Progress on finding the biaxial strain in the (0001) plane that gives Si7Ge (R3m) the wanted minimum direct gap

For Si7Ge (R3m) we set out to find the biaxial strain in the (0001) plane at which its minimum direct gap reaches 1.441 eV, within 0.020 eV, by calculation with PBEsol in Quantum ESPRESSO 7.5. Our runs are restricted to -1.6, -0.8, 0, +0.8 and +1.6 %, which means any answer must come from among these points.

A first run at 0 % yielded 1.255 eV. As the value fell short of the target and one point could not show the way, we added a run at -0.8 %, which returned 1.374 eV.

A straight line through the last two runs reaches the target at about -1.25 %. The nearest available setting is -1.6 %, and the run there gave 1.489 eV. With the neighbouring settings -1.6 % and -0.8 % bracketing the target of 1.441 eV but neither result within the tolerance, the search concluded without success. Of the two, -1.6 % came nearest, at 1.489 eV. Linear interpolation between them gives an estimate of about -1.27 %.